The question here is at which biaxial strain in the (001) plane the in-plane stress of FeCoNiPt (Pmmm) reaches -6.66 GPa, within 0.60 GPa. I answered it with PBE calculations in GPAW. Keep in mind that we can run it at -2, -1, +1 and +2 %, and at no other setting.

Starting at +2 %, the result was 5.63 GPa. Up to now the value is too high. It is known that more stretching needs more tensile stress. Following that, the search moves on to -1 %, where the result is -3.30 GPa. Going by a straight line through the last two points, the target should be reached near -2.1 %. The nearest available setting, -2 %, gave -6.90 GPa. This result is close enough to -6.66 GPa, so no further runs are needed. The search took three runs in total.